# Biaxial strain in the (010) plane as a control on the in-plane stress of FeCoNiPt (Pmmm)

We ask at which biaxial strain in the (010) plane the in-plane stress of FeCoNiPt (Pmmm) reaches 3.903 GPa, within 0.500 GPa, and answer with PBEsol calculations in VASP. Runs are available at -1.6, -0.8, +0.8 and +1.6 % and at no other setting, so the answer must be one of these.

We begin at -1.6 %, which gives -4.931 GPa. The value so far is too low. Since more stretching needs more tensile stress, we move to +0.8 %, which gives 2.150 GPa. A linear estimate from the last two runs points to about +1.39 %. We run at +1.6 %, the closest setting we have, and get 4.080 GPa. The result matches 3.903 GPa within the tolerance, which ends the search.